### The biaxial strain in the (001) plane that gives CoNiSi2 (Pmc2_1) a chosen density

Here, PET-OMat-S calculations in UPET locate the biaxial strain in the (001) plane that gives CoNiSi2 (Pmc2_1) a density of 6.090 g/cm³ to within 0.007 g/cm³. Only the settings -1, -0.5, 0, +0.5 and +1 % are available for this search.

A first run at +1 % returns 5.988 g/cm³. So far the result is too low, and stretching a crystal usually lowers its density. The next run therefore uses 0 % and yields 6.055 g/cm³.

A linear estimate from the last two runs puts the target near -0.52 %. The run at -0.5 %, the closest setting available, gives 6.090 g/cm³. This result is close enough to 6.090 g/cm³, and the search ends after three runs.